**A worked example: screening point defects in crystals that contain silicon by maximum gap near the Fermi level**

Our goal is a crystal with a maximum gap near the Fermi level of 2.3 eV, within 0.1 eV, chosen from 9 point defects in crystals that contain silicon. The calculations use PBE in GPAW, and we run them for one candidate at a time.

Here are the candidates together with their distances to the site's neighbours, taken from earlier calculations.

```
candidate,crystal structure,defect,mean distance to neighbours (Å)
SiGeO4,C2,6.25% N,1.7155
SiC,zinc blende,"Sn-doped, cell of 32 atoms",2.1141
HfSiO4,F-43m,"Ag-doped, cell of 24 atoms",1.9598
Si3N4,P6_3/m,12.5% C,1.8462
Si5Ge,P-3m1,"As-doped, cell of 48 atoms",2.4491
TiPtSi,half-Heusler,12.5% Mn,2.5564
Si5GeN8,I-4,"In-doped, cell of 28 atoms",2.1039
SiGeS4,I-4,"Bi-doped, cell of 30 atoms",2.6120
Si9Ge,R3m,"P-doped, cell of 30 atoms",2.3602
```

Earlier results for point defects in crystals that contain silicon show that those with a larger distance to the site's neighbours mostly have a smaller maximum gap near the Fermi level. We can use this to guide our choice among the candidates.

First we take TiPtSi with 12.5% Mn, for which the maximum gap near the Fermi level is 0.3 eV.

Too low, so next comes Si3N4 with 12.5% C with a smaller distance to the site's neighbours of 1.8462 Å, giving 2.5 eV.

A straight line through the last two results puts the target at a distance to the site's neighbours of about 1.9108 Å. Of the candidates left, Ag-doped HfSiO4 comes nearest, with 1.9598 Å, and it gives 2.3 eV.

This lies close enough to 2.3 eV, so the search ends with this crystal after three runs.